At which share of Na replaced by Li does the lattice parameter a of NaCl (rock salt) hit 5.072 Å, within 0.020 Å? We find out by running PET-MAD-S 1.6+D3(BJ) calculations in UPET 0.3.1. We can run the calculations at 0, 25, 50, 75 and 100 % and at no other settings.

At 0 %, the first result is 5.551 Å. Run one was already at the end of the range, and the value was too high. That leaves one direction to go, so the next run used 50 %. Result: 5.346 Å. That moved toward the target but fell short, so we push on to 75 % and get 5.221 Å. The last step went the right way but not far enough, so we go further, to 100 %. It gives 5.070 Å. Good enough: it is inside the tolerance band around 5.072 Å, so no further runs are needed. For the record, an interpolation between runs puts exactly 5.072 Å at about 99.7 %.